Search among crystals of space group R3 for a target band gap

The question was which of 13 crystals of space group R3 had a band gap of 4.14 eV, within 0.20 eV. It was answered by LDA calculations in GPAW, one candidate after another. All crystal structures came from an earlier relaxation with PBEsol.

The table below gives the known mean atomic mass of each candidate.

```
candidate	mean atomic mass (u)
NaLiTa2O6	48.78
ScAl3O6	22.19
ScIn3O6	48.54
LuScAlInO6	45.77
Si3Ge	39.22
ScGa3O6	35.01
Zn4Si2GeSnO12	35.05
AlGa7As6P2	64.16
Fe2RuBiO6	51.77
KLiTa2O6	50.39
CsHgAs3O6	59.48
Si3Sn	50.74
YSc3O6	31.98
```

Among crystals of space group R3, a higher mean atomic mass mostly went with a smaller band gap in earlier results, and the search made use of this.

The search began with Fe2RuBiO6, whose band gap came out as 0.00 eV.

The result was below the target, and the next candidate was chosen with a lower mean atomic mass. This was ScAl3O6 (22.19 u), which gave 5.06 eV.

From the last two results, a straight line pointed to a mean atomic mass of about 27.57 u. The remaining crystal closest to this was YSc3O6, with 31.98 u. Its result was 4.21 eV.

The search ended here, since this crystal was the one being looked for.